Screening magnesium vacancies for a chosen defect formation energy

Target: a defect formation energy of 3.475 eV, with a tolerance of 0.300 eV, from a pool of 10 magnesium vacancies. We calculate candidates one by one with PBE in VASP 6.6.1.

Earlier calculations give the outward shift of the neighbours of each candidate. The table below lists them.

```
candidate   crystal structure                                                                defect  mean outward shift of neighbours (Å)
Mg2CdO3                 I-4m2                                          Mg vacancy, cell of 29 atoms                                  0.36
MgPbC2N4                 C2/m                                          Mg vacancy, cell of 31 atoms                                  0.31
MgAl2                    Cmcm                                          Mg vacancy, cell of 35 atoms                                 -0.06
Mg3Zn4CdO8                 Pm                            Mg vacancy (site 3 of 3), cell of 31 atoms                                  0.20
MgSnN2                   P3m1  Mg vacancy, −2% biaxial strain in the (0001) plane, cell of 35 atoms                                  0.16
Mg2Zn3O5                  R3m                            Mg vacancy (site 1 of 2), cell of 29 atoms                                  0.30
MgSiP2                  I-42d                                          Mg vacancy, cell of 31 atoms                                 -0.05
MgZnTe2                Pmn2_1                                          Mg vacancy, cell of 31 atoms                                 -0.21
MgAg2                    C2/m                                          Mg vacancy, cell of 35 atoms                                 -0.03
MgMoH2O5                  P-1                                          Mg vacancy, cell of 35 atoms                                  0.00
```

Among magnesium vacancies, a larger outward shift of the neighbours has mostly gone with a higher defect formation energy in earlier results. That guides which candidate we try.

Starting with the Mg vacancy in Mg2CdO3, we get 8.230 eV. That is too high, so the next pick has a smaller outward shift of the neighbours: the Mg vacancy in MgMoH2O5, at 0.00 Å. It gives 8.225 eV. Above the target, so a smaller outward shift of the neighbours is next: the Mg vacancy in MgZnTe2 with -0.21 Å. Result: 3.559 eV. That is close enough to 3.475 eV. This crystal is the answer, and the search took three runs.